In this exercise, we search 13 crystals that contain nitrogen for one with a density of 3.9 g/cm³, to within 0.4 g/cm³. Each candidate is calculated separately with PBE in the unnamed plane-wave code. Each candidate comes with a known mean atomic mass, shown in this table.

```
candidate            mean atomic mass (u)
W2N (P-3m1)                        127.23
B5N (Cmmm)                          11.34
Si2N (antifluorite)                 23.39
TiWN2 (P-6m2)                       64.93
Si3N4 (P6_3/m)                      20.04
Ca2Sn2N (Pmm2)                      66.32
Al3InN4 (P-4m2)                     31.47
LiTaBe2N3 (Fmm2)                    35.42
Al5N (P-62m)                        24.82
YN (WC type)                        51.46
TiTa3N4 (Pm-3m)                     80.84
Y3N2 (P6/mmm)                       58.95
Sc3AlN4 (P4/mmm)                    27.23
```

For crystals that contain nitrogen, a higher mean atomic mass mostly goes with a higher density, according to earlier results. This helps us decide which candidate to try.

Starting with TiWN2, we get a density of 10.8 g/cm³. Since we are above the target, we move to a lower mean atomic mass and try B5N, with a mean atomic mass of 11.34 u. This gives 1.7 g/cm³. Drawing a straight line through the last two points, we expect the target at a mean atomic mass of about 24.30 u. We pick Al5N, whose mean atomic mass of 24.82 u is nearest, and get 2.8 g/cm³. A linear estimate gives a mean atomic mass of about 38.30 u for the target. The nearest remaining candidate is LiTaBe2N3 (35.42 u), which gives 6.0 g/cm³. The last two results, joined by a straight line, point to a mean atomic mass of about 28.46 u. Among those left, Sc3AlN4 is closest at 27.23 u. It gives 4.2 g/cm³. We are within the tolerance now, so the search stops here with this crystal after five runs.